At what biaxial strain in the (001) plane is the volume per atom of ZnPbO2 (P4/nmm) equal to 18.572 Å³, within 0.020 Å³? We settle this with PBE+D3(BJ) calculations in CP2K. Only the settings 0, +1, +2 and +3 % can actually be computed here.

At +1 %, the first result is 18.293 Å³.

We are too low at the moment. Recall that stretching a crystal usually gives it more volume. Following that, we try +2 % next, which gives 18.426 Å³.

A straight line through the last two runs reaches the target at about +3.1 %. The nearest available setting is +3 %, and it gives 18.574 Å³.

That meets the target, so we stop after three runs.